Which of 11 films that contain indium had a work function of 4.54 eV, to within 0.03 eV, was determined by calculating one candidate at a time with PBEsol in GPAW 26.7.0. The mean nearest-neighbour distance of each candidate was known from earlier calculations and is listed in the table below.

```
candidate          crystal structure                     film  mean nearest-neighbour distance (Å)
Al2GaInTe3Se(010)               Immm                   14.6 Å                                2.808
LuScInPd2(100)                     –   8 Å, Sc at the surface                                2.741
InC(0001)                   P6_3/mmc                   12.5 Å                                2.223
In2Sn(010)                      C2/m                    8.4 Å                                3.197
Al3InCu2(110)                   Fmm2                    4.3 Å                                2.513
Al2In3(001)                        –  11 Å, Al at the surface                                3.126
ZnIn4(001)                         –  13 Å, Zn at the surface                                2.881
In2TlSn3(010)                      –  10 Å, Tl at the surface                                3.153
InFe(001)                          –   7 Å, Fe at the surface                                2.614
InTlPd6(100)                       –   8 Å, Tl at the surface                                2.732
In3Ni2(0001)                   P-3m1                   10.5 Å                                2.617
```

Earlier results for films that contain indium had shown that those with a larger mean nearest-neighbour distance mostly had a smaller work function. This guided the choice of candidates. Calculation began with Al2In3(001), whose work function came out at 4.34 eV. This was too low, so a crystal with a smaller mean nearest-neighbour distance came next: Al2GaInTe3Se(010), with 2.808 Å. It gave 4.12 eV. Al2GaInTe3Se(010) did not follow the expected trend. Its result lay further from the target, showing that more than the mean nearest-neighbour distance mattered, and the search continued from there. A result that low called for a smaller mean nearest-neighbour distance. The next candidate, Al3InCu2(110), with a mean nearest-neighbour distance of 2.513 Å, gave 4.52 eV. Al3InCu2(110) met the target with 4.52 eV, after three runs.